Calculations with MACE-MPA-0+D3(BJ) in MACE are used to find, among 11 crystals that contain zirconium, a crystal whose Young's modulus equals 204.35 GPa to within 7.00 GPa. Only one candidate is calculated at a time.

The following table lists the formation energy of the candidates as determined in earlier calculations.

| candidate | formation energy (eV/atom) |
|---|---|
| ZrHfBr4Cl4 (P2) | −1.89 |
| BaZr2PbO6 (Fm-3m) | −3.03 |
| Sr2ZrTiO6 (P4/m) | −3.41 |
| Zr2SeS3 (P3m1) | −1.56 |
| ZrGe2SnO6 (R3m) | −2.06 |
| ZrSn3Se8 (P-3m1) | −0.65 |
| ZrSiN2O (Cc) | −1.80 |
| ZrGeO4 (P4/nbm) | −2.73 |
| ZrTiPb2O6 (Cm) | −2.57 |
| BaSrZrTiO6 (I-4) | −3.40 |
| Zr3Si3N8 (R3) | −1.17 |

Candidates were chosen with reference to earlier results for crystals that contain zirconium, which show that a higher formation energy mostly goes with a lower Young's modulus. Starting with ZrGe2SnO6, a value of 106.02 GPa is obtained. As the value falls short of the target, a candidate with a lower formation energy is chosen, namely BaZr2PbO6 (−3.03 eV/atom), which yields 214.16 GPa. The straight line through the latest two results reaches the target near a formation energy of −2.94 eV/atom. ZrGeO4, whose formation energy of −2.73 eV/atom is the closest of the remaining candidates, is calculated next and gives 200.31 GPa. This is within the tolerance of the target, 204.35 GPa, and this crystal is therefore identified as the one sought. The search ended after three runs.